We look for a crystal among 10 crystals of space group Immm whose Debye temperature is 562 K, to within 20 K. Each candidate is calculated in turn with PET-OMat-S, using UPET. To guide the choice, the table below gives the known mean atomic mass of every candidate.

| candidate | mean atomic mass (u) |
|---|---|
| Hf2VC3 | 74 |
| NiRu2 | 87 |
| CuAgAu2Sn2 | 134 |
| Pb5SeS4 | 124 |
| Al6Co | 32 |
| ZrTi2N3 | 38 |
| Ti2VC3 | 30 |
| Hf3CN2 | 96 |
| Hf3VO8 | 60 |
| Ta2NbC3 | 82 |

The choice of candidates is guided by earlier results for crystals of space group Immm, in which a higher mean atomic mass mostly came with a lower Debye temperature. Starting with Ti2VC3, we obtain a Debye temperature of 913 K. The result lies above the target. We therefore move to a higher mean atomic mass and calculate Ta2NbC3 (82 u), which yields 561 K. Since this is within the tolerance of the target, no further crystals need to be examined.